## Ti2CuAg (P4mm): setting the density by adjusting the biaxial strain in the (001) plane

To find the biaxial strain in the (001) plane at which Ti2CuAg (P4mm) has a density of 7.040 g/cm³ (within 0.005 g/cm³), I did a series of PBE runs with VASP. The calculations can only be run at -0.75, 0, +0.75 and +1.5 %.

Starting at 0 %, I obtained 7.008 g/cm³. So far the value had come out too low. As stretching a crystal usually lowers its density, the sensible next step was -0.75 %, and that run gave 7.040 g/cm³. That falls within the tolerance, so no further runs were needed.